### A target maximum atomic spin moment among crystals of the NiAs type

We searched 8 crystals of the NiAs type for one with a maximum atomic spin moment of 2.7 μB, within 0.1 μB, computing the maximum atomic spin moment of each candidate in turn with WC in FLEUR MaX-R8.1. We took structures that had already been relaxed with PBEsol. The table below lists the density of states near the Fermi level of each candidate, as known from earlier calculations.

| candidate | DOS within 0.2 eV of the Fermi level (states/eV per atom) |
|---|---|
| CrSb | 0.584 |
| MnBi | 0.511 |
| AlCo | 0.837 |
| MnAs | 0.727 |
| CrSe | 0.883 |
| MnTe | 0.364 |
| FeAs | 0.867 |
| FeSb | 0.859 |

The choice is guided by earlier results for crystals of the NiAs type, in which a higher density of states near the Fermi level mostly came with a smaller maximum atomic spin moment.

A first calculation for MnAs yields a maximum atomic spin moment of 2.5 μB.

This is too low, so we turned to a crystal with a lower density of states near the Fermi level: CrSb, whose density of states near the Fermi level is 0.584 states/eV per atom, gives 2.6 μB.

This is within the tolerance, so the crystal sought has been found after two runs.